The question addressed here is what biaxial strain in the (0001) plane gives GeSn4Se5S5 (P3m1) a mean nearest-neighbour distance of 2.5994 Å, within 0.0020 Å. It is answered by a sequence of PBE+D3(BJ) calculations in GPAW. Calculations are available only at the following settings: -4.5, -3, -1.5 and 0 %.

The first run, at 0 %, gives 2.6157 Å. So far the result is too high. It is known that stretching a crystal usually moves its atoms apart. The search therefore moves to -3 %, which yields 2.5853 Å. Linear estimation from the two latest results suggests a setting of about -1.6 %. The nearest one available, -1.5 %, returns 2.6003 Å. The result is within the tolerance, so no further run is needed. In total, three runs were made.